Searching crystals that contain scandium for a chosen volume per atom

We have 9 crystals that contain scandium and want one whose volume per atom is 15.511 Å³, plus or minus 0.400 Å³. One candidate at a time, we calculate it with PET-OMAD-S in UPET.

For each candidate the mean atomic mass is already available, as listed below.

```
candidate,structure,mean atomic mass (u)
Sc4GaN5,C2/m,32.0
Sc2NiPdSb2,P-4m2,83.1
Sc4InN5,I4/m,36.5
ScGaO3,R32,32.5
ScAl5N6,R3,22.0
ScAlCuAgS4,I-4,46.4
ScInCu2,Heusler,71.7
Sc2Nb2CuAu,Cm,89.4
Y2Sc5N7,C2/m,35.8
```

The choice is guided by earlier results for crystals that contain scandium, in which a higher mean atomic mass mostly came with a larger volume per atom.

First we calculate ScGaO3. The result is 10.645 Å³. Since that's too low, we look for a higher mean atomic mass. For ScInCu2 the mean atomic mass is 71.7 u, and the result is 15.749 Å³. This is close enough to the target of 15.511 Å³, so the search can stop with this crystal.